### Finding the share of Si replaced by Ge that gives Mg2Si (antifluorite) a chosen Debye temperature

Which share of Si replaced by Ge gives Mg2Si (antifluorite) a Debye temperature of 498 K, within 5 K? To find out, we calculate the Debye temperature with LDA in VASP 6.6.1 at several settings. Only the settings 0, 25, 50 and 75 % are open to calculation, and no values in between can be tried.

Starting at 75 %, we find 468 K. Starting at an end of the range gave a value that was too low. That leaves a single direction to search in, and the next choice is 50 %. It yields 495 K. This meets the tolerance, and no further runs are needed.